Here the task is to pick, out of 16 crystals of space group C2/m, one whose effective electron mass is 0.29 mₑ, within 0.01 mₑ. Each candidate is run separately with LDA in SIESTA. Structures came from an earlier relaxation with PBEsol.

Here is the band gap for each candidate, taken from earlier calculations:

```
candidate	band gap (eV)
Y2Si2O7	4.8
Al2Ga2SiO8	3.3
Y2Al4GaInN8	0.7
Zr3Hf2O10	3.3
CsNa3O2	1.3
Al2Ga2GeO8	2.9
Li2GaBO4	3.4
Li2ScGaO4	3.8
Li2AlGaO4	4.8
ZnSnO3	1.4
Si3GeO8	3.7
Al4SiO8	4.5
CdSnO3	0.6
Mg3Zn2O5	2.6
YSc3In2N6	0.6
GaInO3	1.5
```

Earlier results for crystals of space group C2/m show that those with a larger band gap mostly have a larger effective electron mass, which helps guide the choice. The first candidate is Y2Si2O7, and its effective electron mass comes out as 0.53 mₑ. With the last result too high, Mg3Zn2O5 follows (band gap 2.6 eV, which is smaller), and it gives 0.29 mₑ. With that, the search is over, since this crystal meets the target within tolerance.